The task: find which of 11 crystals that contain nitrogen reaches an elastic constant C13 of 101.67 GPa, within 3.00 GPa, calculating one candidate at a time with optB88-vdW in SIESTA. Earlier calculations give the formation energy of each candidate:

<table>
<tr><th>candidate</th><th>structure</th><th>formation energy (eV/atom)</th></tr>
<tr><td>Li2PbAsN</td><td>P4/mmm</td><td>-0.2074</td></tr>
<tr><td>B2PN</td><td>P-4m2</td><td>-0.5238</td></tr>
<tr><td>HfGeN2</td><td>P4/mmm</td><td>-0.8595</td></tr>
<tr><td>ZnGeN2</td><td>R-3m</td><td>-0.0304</td></tr>
<tr><td>La2PN</td><td>P4/mmm</td><td>-1.4215</td></tr>
<tr><td>ZrHfN2</td><td>P4/mmm</td><td>-2.1787</td></tr>
<tr><td>ZnSiN2</td><td>R-3m</td><td>-0.6365</td></tr>
<tr><td>YGaN2</td><td>R-3m</td><td>-1.1562</td></tr>
<tr><td>Y2PN</td><td>P4/mmm</td><td>-1.6673</td></tr>
<tr><td>YAlN2</td><td>P3m1</td><td>-1.6931</td></tr>
<tr><td>ZrTiN2</td><td>P4/mmm</td><td>-2.1433</td></tr>
</table>

For crystals that contain nitrogen, earlier results link a higher formation energy to lower values of elastic constant C13 in most cases, which guides the choice of candidate. First comes ZnGeN2, which gives 84.89 GPa. The value is too low, so B2PN is tried next for its lower formation energy of -0.5238 eV/atom. It gives 103.21 GPa. This crystal is the one looked for, found after two runs.